**Reaching a set density in BiSe (P-3m1) by changing the biaxial strain in the (0001) plane**

Target: a density of 8.009 g/cm³ for BiSe (P-3m1), with a tolerance of 0.006 g/cm³. We vary the biaxial strain in the (0001) plane and calculate each case with r2SCAN+D3(BJ) in VASP. Any run has to use one of -1, -0.5, 0, +0.5 and +1 %. Settings in between are not available.

We start at 0 % and get 7.980 g/cm³.

The current value is too low, and stretching a crystal usually lowers its density. So the next run uses -0.5 %. The result is 8.007 g/cm³. This is close enough to 8.009 g/cm³, within the tolerance. The search ends after two runs.